Our target is a minimum direct gap of 2.198 eV for K2S (antifluorite), with a tolerance of 0.006 eV. The setting we vary is the thickness of a film with (111) faces, and each run uses LDA in Quantum ESPRESSO. The available settings are 4.2, 8.3, 12.5 and 16.6 Å. Calculations at any other setting cannot be requested.

At 8.3 Å, the first calculation gives 2.265 eV. The result lies above the target. A second run at 16.6 Å is needed to find the direction, and it gives 2.315 eV. That moved us away from the target. We turn around and try 4.2 Å, which gives 2.198 eV. With that, the target is reached within the tolerance and the workflow stops.